Among 9 crystals that contain germanium, one with a minimum direct gap of 0.27 eV is wanted, to within 0.06 eV. The minimum direct gap is obtained for each candidate in turn with PBE, using GPAW 26.7.0. The table below gives the mean nearest-neighbour distance of each candidate, taken from earlier calculations.

| candidate | structure | mean nearest-neighbour distance (Å) |
|---|---|---|
| ScGeSbS4 | I-4m2 | 2.62 |
| Ge2As2Te4S | Cm | 2.60 |
| In2Ge2O7 | C2/m | 1.85 |
| Ge2SnTe3 | P-3m1 | 3.04 |
| NaGeN | P6_3mc | 2.18 |
| Hf5GeN8 | R-3m | 2.10 |
| GeSnC2 | P3m1 | 2.06 |
| Ti2CdGeO6 | R3 | 1.97 |
| NaAgGeS3 | P2_1 | 2.37 |

The choice is guided by earlier results for crystals that contain germanium: within that group, those with a larger mean nearest-neighbour distance mostly show a smaller minimum direct gap. The first calculation, for Ti2CdGeO6, yields 1.84 eV. Too high, so the search moves to a larger mean nearest-neighbour distance. Ge2SnTe3, at 3.04 Å, yields 0.29 eV. This crystal matches the target within the tolerance and is the one sought.